Target ionisation energy: a search through films with (010) faces

Goal: among 10 films with (010) faces, a crystal with an ionisation energy of 4.572 eV (within 0.090 eV). Each candidate was run singly with r2SCAN+rVV10 in the unnamed plane-wave code. Known from previous calculations, the mean nearest-neighbour distance of the candidates was as follows.

| candidate | crystal structure | film | mean nearest-neighbour distance (Å) |
|---|---|---|---|
| TaInO4(010) | P2/c | 11.6 Å | 1.946 |
| MgVO3(010) | Cmcm | 10.1 Å | 1.814 |
| ZrTi3O8(010) | Cmmm | 10.0 Å | 1.909 |
| TaGaO4(010) | P2/c | 16.7 Å | 1.902 |
| PdS2(010) | Pbca | 8.4 Å | 2.148 |
| Pb3SeS2(010) | Immm | 6.0 Å | 2.701 |
| Ca2PbO4(010) | Pbam | 19.8 Å | 2.205 |
| Mg2ZnO3(010) | Immm | 8.6 Å | 2.093 |
| TaVO5(010) | P2_1/m | 5.6 Å | 1.763 |
| KCSN(010) | Pbcm | 13.1 Å | 1.707 |

Among films with (010) faces, a larger mean nearest-neighbour distance had mostly gone with a lower ionisation energy in earlier results. The search was steered by this.

1. Started with MgVO3(010), which gave 5.204 eV.
2. Result too high. Moved to a larger mean nearest-neighbour distance with TaInO4(010) (1.946 Å): 7.335 eV.
3. The result for TaInO4(010) moved away from the target, against the rule of thumb, so the mean nearest-neighbour distance was not all that counted. The search went on. Since the value was too high, the next candidate needed a larger mean nearest-neighbour distance. Pb3SeS2(010), at 2.701 Å, was run and gave 4.589 eV.

The value fell within the tolerance, so the search ended with this crystal.